Here the question is at which biaxial strain in the (001) plane the maximum zone-centre phonon frequency without LO shift of SiGe (zinc blende) comes to 405 cm⁻¹ (within 1 cm⁻¹). Calculations with PET-MAD-S 1.6 in UPET 0.3.1 provide the answer. Runs are available at -0.75, 0, +0.75 and +1.5 % and at no other settings.

The first run, at 0 %, gives 411 cm⁻¹. Since the result is too high and one run alone does not show the direction, a second run followed at +0.75 %. It yields 409 cm⁻¹. The direction was right, but the step was too small. A run at +1.5 % gives 405 cm⁻¹. That result lies within the tolerance, and no further runs were needed. The search took three runs in total.